At which strain along a shortest lattice vector under uniaxial stress does the electron affinity of GeSe (single layer) reach 3.19 eV, give or take 0.01 eV? Calculations with HSE06@PBE in GPAW 26.7.0 can answer that. For the geometry, an earlier relaxation with PBEsol was used. Runs are possible at 0, +0.8, +1.6 and +2.4 %, and at no other settings.

To begin with, a run at +1.6 % gives 3.26 eV. It is too high so far, but one run alone cannot tell us which way to move. A second run at +0.8 % gives 3.19 eV. This is close enough to the target of 3.19 eV, and the search stops.